To locate the share of Br replaced by Cl that brings the formation energy of Sr2IBr3 (P-6m2) to -2.0914 eV/atom (tolerance 0.0090 eV/atom), we carried out a series of PET-OMAD-S calculations with UPET 0.3.1. Calculations are available only at the following settings: 0, 33.3, 66.7 and 100 %.

The first run, at 100 %, gives -2.1603 eV/atom.

The first run used the extreme setting and returned a value that was too low. This left settings on a single side of it, of which 66.7 % was tried next. The result was -2.0933 eV/atom. This lies within the tolerance of the target value, and the search therefore stops here.